**Biaxial strain in its plane and the mean nearest-neighbour distance of NbWS4 (single layer)**

Target: a mean nearest-neighbour distance of 2.4253 Å (within 0.0010 Å) for NbWS4 (single layer). The biaxial strain in its plane is varied and each setting is calculated with GFN1-xTB in tblite 0.8.0. The answer is limited to the computed settings, which are 0, +1, +2 and +4 %.

First run: 0 %, giving 2.4035 Å. The current result is too low, and stretching a crystal usually moves its atoms apart. The search therefore moves to +1 %. This gives 2.4084 Å. A straight line through the last two runs reaches the target at about +4.4 %. The nearest available setting, +4 %, gives 2.4255 Å. The result meets the target of 2.4253 Å within the tolerance. The search is complete.

The table that follows lists each run described above, in order.

```
strain (%)  mean nearest-neighbour distance (Å)
0                                        2.4035
1                                        2.4084
4                                        2.4255
```